For Zn2Fe3Co3C2 (P4mm), we search for the biaxial strain in the (001) plane that gives a density of states near the Fermi level of 0.775 states/eV per atom within 0.008 states/eV per atom, using PBEsol in Quantum ESPRESSO. Runs exist only at the following settings: -2, -1, 0, +1 and +2 %.

Starting at 0 %, the calculation gives 0.722 states/eV per atom.

Too low, but one run leaves the direction unknown. We therefore run at −1 %, which yields 0.703 states/eV per atom.

From a linear estimate through the last two points, the target lies near +2.8 %. We take +2 %, the nearest setting, and get 0.791 states/eV per atom.

A straight line through the two latest runs hits the target at roughly +1.5 %. At +1 %, the nearest available setting, the result is 0.750 states/eV per atom.

The search ends without a match. The target of 0.775 states/eV per atom lies between the results for the neighbouring settings +1 % and +2 %, yet both miss the tolerance. Of the two, +2 % comes closest with 0.791 states/eV per atom. Linear interpolation puts the target at roughly +1.6 %.